Question: which of 13 films that contain silicon has a density of states near the Fermi level of 0.33 states/eV per atom, within 0.02 states/eV per atom? The density of states near the Fermi level is calculated with r2SCAN in the unnamed code, one candidate at a time.

Table: mean nearest-neighbour distance of the candidates, from earlier calculations.

```
candidate      crystal structure                     film  mean nearest-neighbour distance (Å)
ZrSi(100)                   Pnma                    3.5 Å                                2.554
Ni2SiGe(100)                   –   9 Å, Ge at the surface                                2.328
Pt2SiGe(100)                Pmma                    9.9 Å                                2.444
LaSi(010)                   Pnma                    5.9 Å                                2.765
NiRu2Si6(100)               Immm                    5.8 Å                                2.339
IrRuSi2(110)                   –  15 Å, Ru at the surface                                2.463
CoNiSi2(100)                P2_1                   13.2 Å                                2.261
CoSi2(111)              fluorite                    9.3 Å                                2.286
LaNiSi(100)               I4_1md                   10.5 Å                                2.547
ZrTiSi4(010)                Amm2                    5.4 Å                                2.502
CoNi2Si6(100)               Immm                    7.6 Å                                2.302
NbSiAs(100)               P4/nmm                   10.4 Å                                2.578
NiSi2(110)              fluorite                   11.4 Å                                2.293
```

Trend for films that contain silicon from earlier results: larger mean nearest-neighbour distance, mostly higher density of states near the Fermi level. The search follows this trend.

1. NbSiAs(100) is taken first. Result: 0.37 states/eV per atom.
2. The value is above the target. The next candidate, ZrSi(100), has a smaller mean nearest-neighbour distance (2.554 Å) and gives 0.64 states/eV per atom.
3. For ZrSi(100) the value departs from the target despite its mean nearest-neighbour distance. Factors other than mean nearest-neighbour distance play a role, and the search goes on. Since the result exceeds the target, the search turns to Ni2SiGe(100), whose mean nearest-neighbour distance is smaller, at 2.328 Å. Its result is 0.33 states/eV per atom.

Ni2SiGe(100) meets the target with 0.33 states/eV per atom, after three runs.